The question addressed was at which biaxial strain in its plane the film height of ZrSe3 (single layer) attains 6.102 Å, within 0.010 Å. It was answered by PET-OMat-S calculations performed with UPET. Only the settings 0, +1.2, +2.4 and +4.8 % can be used for the runs.

The starting point was 0 %, for which 6.206 Å was found. A value above the target was obtained in the first run, which used a setting at one end of the range. The search is therefore continued on the one remaining side, with +1.2 %. The result is 6.150 Å. According to a straight line through the last two runs, the target lies at about +2.2 %. The closest setting available, +2.4 %, gave 6.097 Å. The tolerance is met, and the search is concluded with three runs in total.